For LiCl (rock salt), the question is which pressure gives a shortest interatomic distance of 2.23 Å, within 0.01 Å. Calculations with PBE, run in the unnamed plane-wave code, are used to answer it. Keep in mind that runs exist only for -2, -1, 0, 1.8, 4.2, 9, 18, 30 and 45 GPa, so the answer must be one of these settings.

A first calculation at 0 GPa yields 2.58 Å. The value so far is too high. Since pressure usually brings the atoms closer together, the next setting to try is 18 GPa, which gives 2.33 Å. From the last two runs, a linear estimate places the target at roughly 25.2 GPa. The next run is at 30 GPa, the closest available setting, and yields 2.25 Å. The value came closer to the target but did not reach it, so the next run is at 45 GPa, further along. The result is 2.19 Å. The search ends without a match. Settings 30 GPa and 45 GPa sit next to each other and their results enclose 2.23 Å, yet both fall outside the tolerance. The best available choice is 30 GPa, giving 2.25 Å, and a straight line between the two results would reach the target near 35.0 GPa.